This workflow searches for the strain along [001] under uniaxial stress that brings the volume per atom of TaWMo2Se8 (Cm) to 20.280 Å³ (tolerance 0.010 Å³). Each run is a PBE+D3(BJ) calculation in VASP. The permitted settings are fixed at 0, +0.75, +1.5 and +2.25 %, and no other values can be requested.

We start at 0 %, which gives 20.086 Å³. Because stretching a crystal usually gives it more volume and the current value is too low, the workflow selects +0.75 % as the next setting. It returns 20.182 Å³. Drawing a straight line through the two most recent points suggests about +1.52 %. The closest setting that can be used is +1.5 %, yielding 20.281 Å³. This lies within the tolerance, so the search ends.